The exercise asked at which biaxial strain in the (010) plane the density of ZrTiNi2Si4 (Pm) reached 5.357 g/cm³, within 0.010 g/cm³. Calculations with PET-OMat-S in UPET were used to answer it. Calculations were limited to the settings 0, +1.5, +3 and +4.5 %.

The search started with a run at 0 %, which gave 5.542 g/cm³. The result so far was too high. Since stretching a crystal usually lowers its density, the next run used +3 %, which gave 5.352 g/cm³. This was within the tolerance of the target, and the search ended after two runs.